We look for the biaxial strain in the (100) plane that gives TlCu2Se2 (I4/mmm) a volume per atom of 20.201 Å³, within 0.060 Å³. Each run is a PBEsol calculation in GPAW 26.7.0. You can run the calculation at -2.4, -1.2, 0, +1.2 and +2.4 %, but at no other setting.

We start at +2.4 %. The result is 20.771 Å³. With +1.2 % we get 20.482 Å³. We chose this setting because the last value was too high and stretching a crystal usually gives it more volume. A straight line through the last two runs reaches the target at about 0.0 %. The nearest available setting is 0 %. It gives 20.202 Å³. This is within the tolerance, so the search ends.